Among 14 crystals that contain niobium, which one reaches a volume per atom of 17.54 Å³ within 0.20 Å³? The volume per atom is calculated for a single candidate at a time, using SevenNet-0 in SevenNet. For every candidate we already know the mean atomic mass, given in the following table.

\begin{tabular}{lrr}
\hline
candidate & structure & mean atomic mass (u) \\
\hline
TiTaNbC3 & I4mm & 59.63 \\
NbN & zinc blende & 53.46 \\
Ta2NbN3 & Cm & 82.80 \\
Ba3CaNb2O9 & P-3m1 & 52.12 \\
TaNbH2O6 & R3 & 37.19 \\
Nb3Mo2C2N3 & Amm2 & 53.67 \\
NbNi6Mo & P-6m2 & 67.63 \\
Ba4Hf2TiNbO12 & I4/mmm & 61.95 \\
ScNb2VB4 & P1 & 40.62 \\
Nb3Pt & Pm-3n & 118.45 \\
TaNbAsP & Cm & 94.94 \\
Hf5NbN6 & C2/m & 89.12 \\
ZrNbPb2O6 & P4/mmm & 69.45 \\
ZrNb2Pb3O9 & Cmmm & 69.51 \\
\hline
\end{tabular}

For crystals that contain niobium, earlier results suggest that the volume per atom is mostly larger where the mean atomic mass is higher. We let this guide the search.

1. TiTaNbC3 goes first, with a volume per atom of 10.99 Å³.
2. The result is below the target, so we pick a crystal with a higher mean atomic mass. Nb3Pt, at 118.45 u, gives 17.64 Å³.

This crystal meets the target of 17.54 Å³ within the tolerance, which ends the search after two runs.